The aim is to find the biaxial strain in the (111) plane at which the minimum direct gap of CdTe (zinc blende) reaches 0.97 eV, to within 0.01 eV. Calculations with r2SCAN in VASP 6.6.1 are used for this. No settings other than 0, +1, +2 and +3 % are available for calculation.

The first run, at 0 %, gives 1.16 eV.

The first run used a setting at one end of the available range, and its value was too high. Only settings on one side therefore remain, and the next is +2 %, which gives 0.97 eV.

This is within the tolerance, so the search ends.